Reaching a set mean nearest-neighbour distance in NbCrS4 (Cmmm) by varying the biaxial strain in the (001) plane

I looked for the biaxial strain in the (001) plane at which the mean nearest-neighbour distance of NbCrS4 (Cmmm) hits 2.366 Å (tolerance 0.001 Å), using PET-OMat-S in UPET 0.3.1. Runs are only available at -2.25, -1.5, -0.75 and 0 %.

I started at 0 % and got 2.374 Å.
Since stretching a crystal usually moves its atoms apart and the value so far is too high, −0.75 % is the next setting to try. It gives 2.366 Å.
That meets the target of 2.366 Å within the tolerance, so no further runs are needed.